**What share of Zn replaced by Mg gives ZnAu (CsCl type) the density we are after**

At what share of Zn replaced by Mg does the density of ZnAu (CsCl type) reach 10.03 g/cm³, to within 0.20 g/cm³? Calculations with SevenNet-l3i5 in SevenNet answer the question. The calculations can only be run at a fixed set of settings, however: 0, 33.3, 66.7 and 100 %.

We begin at 0 %, which yields 13.38 g/cm³. The search began at an extreme setting, and the result came out too high. That leaves settings on one side only. Trying 66.7 % next gives 11.19 g/cm³. The change was in the right direction, though too small. Pushing on to 100 % gives 10.15 g/cm³. That lies within the tolerance, and no further runs are needed.